## Setting the density of W5Mo3 (P2) through the choice of pressure

Which pressure gives W5Mo3 (P2) a density of 16.46 g/cm³, within 0.04 g/cm³? Runs with AM05 in SIESTA settle it. Calculations are limited to the settings 0, 4, 8, 12 and 16 GPa.

A first calculation at 0 GPa yields 16.08 g/cm³. The current result is too low. Because pressure raises the density, the step goes to 8 GPa. It gives 16.48 g/cm³. That meets the target 16.46 g/cm³ within the tolerance. Search complete after two runs. By interpolation, the setting for exactly 16.46 g/cm³ is about 7.60 GPa.